## Finding a crystal with a set electron affinity among films with (11-20) faces

This search covers 9 films with (11-20) faces. It looks for an electron affinity of 3.925 eV, within 0.060 eV. Each run is an LDA calculation in GPAW for a single candidate. Structures were not relaxed in this step. They had been relaxed beforehand with PBE. The following table gives the band gap of the candidates. These values come from earlier calculations.

```
candidate,crystal structure,film,band gap (eV)
SiGe4Sn(11-20),P3m1,"4.1 Å, H-capped",1.73
ZnS(11-20),wurtzite,5.8 Å,2.54
AlInP2(11-20),R3m,4.0 Å,2.03
GaAlN2(11-20),P3m1,7.9 Å,2.05
KNaCl2(11-20),R-3m,4.3 Å,4.46
LiNbO2(11-20),P6_3/mmc,7.3 Å,0.34
In2B2SbP3(11-20),–,"7 Å, Sb at the surface",0.32
In6BiSb3As2(11-20),–,"7 Å, As at the surface",0.33
In3SbP2(11-20),P3m1,4.4 Å,1.45
```

Guide for the search: earlier results for films with (11-20) faces. In these, the electron affinity is mostly smaller where the band gap is larger. The first calculation is for In2B2SbP3(11-20). The result is 4.532 eV. Too high. The next pick is SiGe4Sn(11-20), whose band gap is larger, at 1.73 eV. It gives 3.265 eV. The target should lie near a band gap of 1.00 eV, by a straight line through the last two results. In3SbP2(11-20) has 1.45 eV, the nearest value left. The calculation gives 3.945 eV. The tolerance is met. This crystal is the result of the search.